Crystals that contain tin: a search by effective electron mass

Which of 13 crystals that contain tin has an effective electron mass of 0.25 mₑ, within 0.02 mₑ? I calculate the effective electron mass with PBEsol in CP2K 2026.2, one candidate at a time. All calculations start from structures relaxed with another method, PBE. Here is the minimum direct gap of each candidate, as known from previous calculations.

| candidate | structure | minimum direct gap (eV) |
|---|---|---|
| Ge2Sn3O10 | Cmmm | 0.5 |
| WSnO5 | Pmn2_1 | 1.1 |
| ZnGeSn2O4 | Cm | 1.7 |
| ZnCdSn2O4 | P4mm | 1.0 |
| WSnO5 | I4mm | 2.0 |
| WSnO5 | Pm | 0.8 |
| ZnSn2PbO4 | I4mm | 1.6 |
| Ti5SnN8 | R-3m | 0.8 |
| Zr2Sn3O10 | Cmmm | 2.0 |
| SrCaSn2O6 | P4/mmm | 1.0 |
| Ba2SrSn3O9 | P-3m1 | 0.6 |
| Zr5SnN8 | R-3m | 1.2 |
| SiGeSn2O8 | C2/m | 0.9 |

For crystals that contain tin, a larger minimum direct gap has mostly gone with a larger effective electron mass in earlier results, and this guides my choice.

My first calculation is for WSnO5 (I4mm), which gives 1.00 mₑ.

I need a lower value, so I go to a crystal with a smaller minimum direct gap. For Ge2Sn3O10, with 0.5 eV, I get 0.15 mₑ.

A straight line through the last two results puts the target at a minimum direct gap of about 0.7 eV. Of the candidates left, Ba2SrSn3O9 comes nearest (0.6 eV), and it gives 0.12 mₑ.

With Ba2SrSn3O9 I am further from the target than before, against the rule of thumb. Minimum direct gap is not all that matters here, and I keep searching. I need a higher value, so I go to a crystal with a larger minimum direct gap. For SiGeSn2O8, with 0.9 eV, I get 0.19 mₑ.

The last two results, joined by a straight line, point to a minimum direct gap of about 1.2 eV. I pick Zr5SnN8, the nearest remaining candidate with 1.2 eV, which gives 0.38 mₑ.

The result is above the target. I therefore choose ZnCdSn2O4, with a smaller minimum direct gap of 1.0 eV, and get 0.24 mₑ.

That fits 0.25 mₑ within the tolerance, and the search ends after six runs.